The pressure at which CaCd2P2 (P-3m1) attains a mean nearest-neighbour distance of 2.6726 Å, within 0.0030 Å, is sought through calculations with PBE in Quantum ESPRESSO. The computed data cover only the settings 0, 1.5, 3 and 6 GPa.

Run one, at 0 GPa, gives 2.7095 Å. The result is too high, and because pressure usually brings the atoms closer together, the correction points toward 1.5 GPa. The run there gives 2.6906 Å. A straight line through the last two runs reaches the target at about 2.9 GPa, and the nearest available setting, 3 GPa, gives 2.6736 Å. The result matches the target of 2.6726 Å within the tolerance, so the search ends after three runs.